### Identification of a crystal with a prescribed band gap among crystals that contain silicon

Among 10 crystals that contain silicon, a crystal with a band gap of 1.121 eV within 0.200 eV is sought. The candidates are calculated one after another with r2SCAN in VASP 6.6.1. Prior to these calculations, the structures were relaxed with PBE. The table below lists the known mean atomic mass of each candidate.

\begin{tabular}{lr}
\hline
candidate & mean atomic mass (u) \\
\hline
CoPdSi2 (P2\_1) & 55.38 \\
PtRuSiGe (Pmn2\_1) & 99.22 \\
LiAgSiO3 (Pmm2) & 31.82 \\
SnSiO4 (P-6m2) & 35.13 \\
Cd4SiSnO8 (P2/m) & 51.74 \\
Ta2WSi4Ge2 (C2) & 89.26 \\
AuPdSi2 (Cmcm) & 89.89 \\
Si3CO8 (Fmm2) & 18.69 \\
Si2CN4 (Aea2) & 17.74 \\
Pd4SiGe (P-6m2) & 87.73 \\
\hline
\end{tabular}

For crystals that contain silicon, it is known from earlier results that the band gap is mostly smaller where the mean atomic mass is higher. This relation served as a guide in the search.

The first candidate is Pd4SiGe, for which a band gap of 0.000 eV is obtained. The result lies below the target. Accordingly, CoPdSi2, whose mean atomic mass of 55.38 u is lower, is calculated next and gives 0.000 eV. This result is too low, so a crystal with a lower mean atomic mass is taken next: LiAgSiO3, with a mean atomic mass of 31.82 u. It gives 1.448 eV. A linear estimate from the two most recent results suggests a mean atomic mass of roughly 37.14 u. The closest candidate left is SnSiO4, at 35.13 u, which yields 3.305 eV. Against the expected trend, SnSiO4 gives a value further from the target. Evidently the mean atomic mass is not the sole factor, and further candidates are examined. To lower the result, a crystal with a higher mean atomic mass is selected: Cd4SiSnO8 (51.74 u). Its calculation yields 0.983 eV. The target of 1.121 eV is reached within the tolerance, and the search was completed after five runs with this crystal.